**Electron affinity across films with (110) faces that contain sulfur: search for a target value**

The task was to identify, among 8 films with (110) faces that contain sulfur, a crystal with an electron affinity of 5.7 eV ± 0.1 eV. I calculated candidates one by one using PBE in CP2K 2026.2. I start from the mean nearest-neighbour distance of the candidates, which earlier calculations have already determined. The values are listed below.

| candidate | crystal structure | film | mean nearest-neighbour distance (Å) |
|---|---|---|---|
| YPbPS(110) | P4/mmm | 5.8 Å | 2.75 |
| HfSnS4(110) | Imma | 10.4 Å | 2.48 |
| TiSnS4(110) | Imma | 7.6 Å | 2.41 |
| PbS(110) | rock salt | 12.7 Å | 2.80 |
| BaS(110) | rock salt | 15.7 Å | 3.15 |
| AlCuS2(110) | I-42d | 7.6 Å | 2.24 |
| Hg3Te2S(110) | – | 14 Å, S at the surface | 2.73 |
| AgGaS2(110) | I-42d | 4.1 Å | 2.29 |

Earlier results for films with (110) faces that contain sulfur show that those with a larger mean nearest-neighbour distance mostly have a smaller electron affinity. I use this to guide the choice.

I began with Hg3Te2S(110), whose electron affinity I calculated as 5.2 eV. To bring the value up, I picked TiSnS4(110), with a smaller mean nearest-neighbour distance (2.41 Å), and got 5.7 eV. With this result inside the tolerance, I have found the crystal, after two runs.